The task is to find, among 14 crystals that contain aluminium, a crystal with a band gap of 0.820 eV. The tolerance is 0.200 eV. The calculations use r2SCANh in the unnamed code, one candidate at a time. All structures had already been relaxed with PBEsol. This is a different method from the one used for the values. We know the mean atomic mass of each candidate in advance. The table shows these values.

```
candidate           mean atomic mass (u)
InAlN2 (P3m1)                       42.5
AlGaO3 (R3c)                        28.9
AlGa3In2P6 (P3m1)                   54.3
AlGa3In2Sb6 (P3m1)                  99.7
Al2GaB2N5 (R3m)                     21.5
AlGa2In3N6 (P31m)                   49.6
LaAl2BiO6 (R32)                     49.8
La2ScAlO6 (P2_1/c)                  44.6
Sc2AlGa3As6 (P31m)                  64.6
AlGa3In2As6 (P3m1)                  76.3
Na2Al3AgO6 (C2/c)                   27.6
Al2InB2N5 (R3m)                     26.0
GaAlAs2 (P3m1)                      61.6
Al3As2P (P3m1)                      43.6
```

Within crystals that contain aluminium, crystals with a higher mean atomic mass mostly show a smaller band gap. This comes from earlier results. It guides which candidate we try. The first crystal tried is Al2InB2N5. The result is 2.008 eV. Since the result is too high, the next candidate has a higher mean atomic mass. It is Al3As2P, whose mean atomic mass is 43.6 u. The calculation gives 2.192 eV. The value for Al3As2P went away from the target. This contradicts the rule of thumb. The mean atomic mass is only part of the picture. The search goes on from here. Since the result is too high, the next candidate has a higher mean atomic mass. It is GaAlAs2, whose mean atomic mass is 61.6 u. The calculation gives 1.730 eV. The last two results define a straight line. That line reaches the target at a mean atomic mass of about 97.1 u. Of the candidates left, AlGa3In2Sb6 is nearest (99.7 u). It yields 0.431 eV. Since the result is too low, the next candidate has a lower mean atomic mass. It is AlGa3In2As6, whose mean atomic mass is 76.3 u. The calculation gives 0.815 eV. This value is close enough to 0.820 eV. The search is complete after five runs.